We look for the pressure that brings the melting point of ScAl2 (cubic Laves) to 1921.6 K (tolerance 20.0 K), calculating with PBEsol in VASP 6.6.1. Melting was simulated with a machine-learned potential, and the result corrected to PBEsol. The choice is limited to 0, 3, 6 and 9 GPa. Settings in between can't be run.

The search begins at 0 GPa, with a result of 1647.7 K. Too low on the first run, at the edge of the range. Only one direction is left to search. With 3 GPa, the result is 1793.5 K.

The last two runs, joined by a straight line, point to about 5.6 GPa. So the next run is at 6 GPa, the nearest setting available, and it gives 1932.2 K. Close enough to the target of 1921.6 K. The search ends after three runs.